Target: a band gap of 1.011 eV for AlInP2 (P3m1), within 0.020 eV. I vary the biaxial strain in the (0001) plane and calculate with PBE, using GPAW 26.7.0. Runs are possible at -4.5, -3, -1.5 and 0 % only.

Starting point -1.5 %. Result: 1.359 eV.

Too high, direction unknown. I try 0 % and get 1.467 eV.

The last step moved away from the target. So I try -3 %, on the other side. Result: 1.195 eV.

A linear estimate gives about -5.0 %. I take -4.5 %, the nearest setting, and get 1.001 eV.

This is close enough to 1.011 eV. The search ends after four runs.